The task is to identify which of 10 crystals that contain titanium has a formation energy within 0.1000 eV/atom of -0.9360 eV/atom, calculating the formation energy with PBE in GPAW for one candidate at a time.

The mean atomic mass of each candidate is already known and listed below.

\begin{tabular}{lr}
\hline
candidate & mean atomic mass (u) \\
\hline
TiNbAl2 (Pmmm) & 48.68 \\
ZrTi2WSi4 (Pm) & 60.39 \\
HfTiO4 (P-42\_1m) & 48.39 \\
TiTaCu2 (P-6m2) & 88.98 \\
HfTiB4 (Immm) & 44.93 \\
Ti5Co (R-3m) & 49.71 \\
Ba3Ti2SnO9 (Cm) & 51.36 \\
TiZnO3 (C2/m) & 32.25 \\
TiGe2O6 (C222) & 32.12 \\
TiGa3 (I4/mmm) & 64.26 \\
\hline
\end{tabular}

Earlier results show a trend for crystals that contain titanium. Those whose mean atomic mass is higher mostly have a higher formation energy, and this guides the selection.

1. Candidate 1, TiTaCu2, yields 0.1875 eV/atom.
2. That is too high, so a crystal with a lower mean atomic mass comes next: TiGa3, with a mean atomic mass of 64.26 u. It gives -0.3780 eV/atom.
3. A linear estimate from the last two results points to a mean atomic mass near 39.87 u. The closest remaining candidate is HfTiB4, at 44.93 u, with -1.0039 eV/atom.

The search therefore ends: this is the crystal sought.